### Finding the strain along [010] under uniaxial stress that gives W4Se5S3 (Cm) a target minimum direct gap

For W4Se5S3 (Cm), the strain along [010] under uniaxial stress giving a minimum direct gap of 1.31 eV within 0.01 eV is sought through PBE+D3(BJ) calculations in GPAW. The accessible settings are limited to -3, -1.5, 0, +1.5 and +3 %.

Initially, at +1.5 %, the value is 1.29 eV. The value falls short of the target. Since a single run gives no direction, we try -1.5 % next, obtaining 1.23 eV. Linear estimation from the last two points suggests about +2.5 %, so +3 % is run next, yielding 1.31 eV. This value is within the tolerance, and the search stops here after three runs.